Determination of the biaxial strain in the (001) plane at which Ni2Ge (Pnma) attains a prescribed density

At which biaxial strain in the (001) plane does the density of Ni2Ge (Pnma) come to 9.236 g/cm³, within 0.010 g/cm³? Calculations with PBEsol, carried out in SIESTA 5.4.2, are used to answer this. Only the settings -2.25, -1.5, -0.75 and 0 % are available for the runs.

The search begins at 0 %, where the result is 9.079 g/cm³. The current value is too low. It is known that stretching a crystal usually lowers its density, so the search continues with -1.5 %, which yields 9.207 g/cm³. The last step went in the right direction but not far enough, so the next run is made further on, at -2.25 %. It gives 9.258 g/cm³. The target of 9.236 g/cm³ lies between the results for -2.25 % and -1.5 %, which are neighbouring settings, but neither result is within the tolerance. The closer of the two is -2.25 %, with 9.258 g/cm³. A straight line between the two results reaches the target at about -1.93 %.